The question is at which biaxial strain in the (001) plane the density of Sc3AlInN5 (Imm2) reaches 5.01 g/cm³, to within 0.01 g/cm³. Calculations with VASP at the PBE level are used to answer it. Calculations are, however, available only at -1.5, -0.75, 0, +0.75 and +1.5 %, so the answer must be drawn from these settings alone.

We begin at 0 %, which gives 5.10 g/cm³. Because stretching a crystal usually lowers its density, a value that is too high indicates which side of the range to explore. The next run, at +1.5 %, yields 4.99 g/cm³. The target lies between the results at 0 % and +1.5 %, so the next run is at +0.75 %, between the two. It gives 5.04 g/cm³. Although the target of 5.01 g/cm³ is bracketed by the results for +0.75 % and +1.5 %, two neighbouring settings, it is not matched within the tolerance by either. The best available is +1.5 %, at 4.99 g/cm³. A linear estimate places the target at about +1.20 %.